We seek, among 12 crystals of space group P-4m2, one with a longitudinal speed of sound of 4.32 km/s (tolerance 0.10 km/s). Candidates are calculated one by one with PET-OMat-S in UPET 0.3.1.

Each candidate's mean atomic mass is already available and is listed here.

```
candidate,mean atomic mass (u)
Fe3Co3Pb2C2,78.28
Ge2SnPb,117.79
InBSb2,92.29
TiSnS4,49.14
Li2FeCoAs2,46.42
GaAgTe2,108.20
MgHgS2,72.25
MnFeNi3Cu3,59.69
CuInS2,60.62
LaPr3Mg8,63.01
B2SbAs,54.58
Si7C,26.08
```

Earlier results for crystals of space group P-4m2 show that those with a higher mean atomic mass mostly have a lower longitudinal speed of sound. This guides the choice.

1. The calculation for B2SbAs, taken first, gives 6.42 km/s.
2. Too high, so InBSb2 is tried next, with its higher mean atomic mass of 92.29 u. Result: 3.84 km/s.
3. From the last two results, a straight line places the target at about 85.27 u in mean atomic mass. We take Fe3Co3Pb2C2 (78.28 u) and obtain 4.38 km/s.

The result agrees with the target of 4.32 km/s within the tolerance, so this is the crystal sought.